Among 9 films that contain gallium, we look for an electron affinity of 3.608 eV within 0.030 eV, running WC calculations in SIESTA 5.4.2 for one candidate at a time. All structures have already been relaxed with PBEsol, and we use them as they are.

Earlier calculations provide the band gap of each candidate, listed below.

\begin{tabular}{lrrr}
\hline
candidate & crystal structure & film & band gap (eV) \\
\hline
Al3Ga2InAs6(010) & Cm & 6.1 Å & 0.28 \\
GaIn2SbAs2(11-20) & P3m1 & 8.6 Å & 0.96 \\
Ga2Se3(010) & – & 12 Å, Se at the surface & 1.30 \\
GaCuTe2(110) & I-42d & 4.2 Å & 1.32 \\
GaAs(11-20) & wurtzite & 6.0 Å & 0.87 \\
VGaC2(11-20) & P6\_3mc & 4.9 Å & 0.35 \\
GaAgAsBr(010) & Cc & 8.3 Å & 1.27 \\
GaAlAs2(11-20) & P3m1 & 4.0 Å & 1.92 \\
AlGa2Sb2As(010) & Imm2 & 8.5 Å & 0.68 \\
\hline
\end{tabular}

Earlier results for films that contain gallium show that those with a larger band gap mostly have a smaller electron affinity, and this guides the choice.

The search begins with GaAs(11-20). Its electron affinity is 4.427 eV. To bring the value down, we take GaCuTe2(110), a crystal with a larger band gap of 1.32 eV. The result is 3.610 eV. This crystal is the one the search looks for, so it ends here.